The question considered here is at which biaxial strain in the (0001) plane the volume per atom of ZrNbN2 (P-6m2) reaches 11.273 Å³, to within 0.010 Å³. It is answered by calculations with MACE-MPA-0 in MACE. The available settings are restricted to -1, -0.5, 0, +0.5 and +1 %, and no intermediate values can be computed.

The initial run is made at 0 %. It gives 11.410 Å³. At this stage the result is too high. It is known that stretching a crystal usually gives it more volume, and the search therefore moves to -0.5 %, where the value is 11.338 Å³. A straight line through the last two runs reaches the target at about -0.95 %. The nearest available setting is -1 %, which gives 11.268 Å³. It agrees with the target of 11.273 Å³ within the tolerance, which concludes the search.